### Crystals that contain rubidium: which one has the wanted elastic constant C11

The target is an elastic constant C11 of 23.6 GPa, with a tolerance of 2.0 GPa. There are 10 crystals that contain rubidium to choose from. Each elastic constant C11 comes from a PBE calculation in VASP. For reference, the table gives the volume per atom of all candidates. The numbers are from earlier calculations.

```
candidate,volume per atom (Å³)
CsRbBr2 (R-3m),46.8
RbPb2PBr2 (P-6m2),33.5
RbKAu2 (Heusler),34.8
RbCdF3 (cubic perovskite),18.3
Rb2PtC2 (P-3m1),27.2
RbLaCl4 (R-3m),32.6
RbLiSO4 (P6_3),15.7
Rb2NaYF6 (Fm-3m),18.2
Rb2CaZnBr6 (Fm-3m),33.6
RbNaTiF6 (F-43m),17.1
```

Among crystals that contain rubidium, a larger volume per atom usually goes with a lower elastic constant C11. The search uses this to pick the next candidate.

1. The first candidate is Rb2NaYF6. Its elastic constant C11 comes out as 63.4 GPa.
2. The last result is too high. A larger volume per atom should help, so RbKAu2 (34.8 Å³) is calculated. It gives 23.2 GPa.

This crystal reaches 23.6 GPa within the tolerance. The search stops here.